Search over biaxial strain in the (001) plane for CuS (P4_2/mmc): the density should come to 4.492 g/cm³ within 0.008 g/cm³. Calculations: PBEsol, VASP. The available settings are 0, +1, +2 and +3 %, and no runs can be made at other values.

The first run, at 0 %, gives 4.543 g/cm³. So far the result is too high. Because stretching a crystal usually lowers its density, the search moves to +2 %. The result there is 4.433 g/cm³. Drawing a straight line through the last two results gives about +0.9 %. +1 % is the nearest setting and yields 4.487 g/cm³. This is within the tolerance, so the search ends.

Runs, in the order made:

```
strain (%),density (g/cm³)
0,4.543
2,4.433
1,4.487
```